The question was which of 13 crystals of space group P6_3/m that contain oxygen had a band gap on the k-point mesh of 0.61 eV, within 0.10 eV. We calculated the band gap on the k-point mesh one candidate at a time, with PBE+U in VASP. Zero stands for any gap under 0.1 eV. Here is the formation energy for each candidate, as known from earlier calculations.

<table>
<tr><th>candidate</th><th>formation energy (eV/atom)</th></tr>
<tr><td>Gd3WCl3O6</td><td>-3.09</td></tr>
<tr><td>Ca4V2O9</td><td>-3.02</td></tr>
<tr><td>Rb2VGe3O9</td><td>-2.22</td></tr>
<tr><td>Rb2VSi3O9</td><td>-2.92</td></tr>
<tr><td>Na2MnGe3O9</td><td>-2.02</td></tr>
<tr><td>Ni2S3O9</td><td>-1.47</td></tr>
<tr><td>K2VGe3O9</td><td>-2.23</td></tr>
<tr><td>Cr2Se3O9</td><td>-1.64</td></tr>
<tr><td>Mn2S3O9</td><td>-1.77</td></tr>
<tr><td>Ba2Sr2V2O9</td><td>-2.94</td></tr>
<tr><td>Mn2Te3O9</td><td>-1.60</td></tr>
<tr><td>Ba4V2O9</td><td>-2.93</td></tr>
<tr><td>Mn2Se3O9</td><td>-1.48</td></tr>
</table>

We relied on a trend from earlier results for crystals of space group P6_3/m that contain oxygen: a higher formation energy mostly came with a smaller band gap on the k-point mesh. We started with Rb2VSi3O9, which gave 1.79 eV. The value was too high. Next came K2VGe3O9, a crystal with a higher formation energy (-2.23 eV/atom), and it gave 1.77 eV. It was too high, so we went for a crystal with a higher formation energy. That was Cr2Se3O9, at -1.64 eV/atom, and it came out at 3.18 eV. Cr2Se3O9 broke the rule of thumb and moved away from the target, so more than formation energy was at play. The search went on. Since the result was above the target, we moved to a higher formation energy and took Ni2S3O9 (-1.47 eV/atom), which gave 0.59 eV. This was the crystal we wanted, so we stopped there.